To find which of 11 crystals that contain zinc reaches a minimum direct gap of 4.622 eV within 0.070 eV, we ran PBEsol+D3(BJ) calculations in SIESTA, one candidate at a time. For each candidate, the mean atomic mass was known beforehand:

| candidate | structure | mean atomic mass (u) |
|---|---|---|
| Zn3Pb3Te5S | P3m1 | 124 |
| MgZnSe2 | P6_3mc | 62 |
| MgZnO2 | P3m1 | 30 |
| CdZnS2 | P-4m2 | 60 |
| ZnSnO3 | R32 | 46 |
| Zn2TeS | P6_3mc | 73 |
| ZnH2SO5 | P-1 | 20 |
| MgZnO2 | R3m | 30 |
| ZnSnO3 | R-3 | 46 |
| MgZnO2 | P4/mmm | 30 |
| Mg3Zn3Te5S | P3m1 | 78 |

Earlier results for crystals that contain zinc showed that those with a higher mean atomic mass mostly have a smaller minimum direct gap. This guided the choice of candidates.

For MgZnO2 (P3m1), the first candidate, the result was 1.882 eV.

The value was below the target. We moved to a lower mean atomic mass and took ZnH2SO5 (20 u), which gave 4.664 eV.

This was the crystal we were looking for, so the search ended after two runs.